## Adjusting pressure to set the density of CdPbSe2 (P4mm)

The aim is to find the pressure at which the density of CdPbSe2 (P4mm) equals 7.11 g/cm³ to within 0.04 g/cm³. Calculations were performed with rVV10 in the unnamed code. Calculations are available only at 0, 1, 2 and 4 GPa.

The search starts at 0 GPa, with a result of 6.85 g/cm³. It is known that pressure raises the density. As the value so far is too low, the next run used 1 GPa and yielded 7.09 g/cm³. The result agrees with the target of 7.11 g/cm³ within the tolerance, so no further runs were made.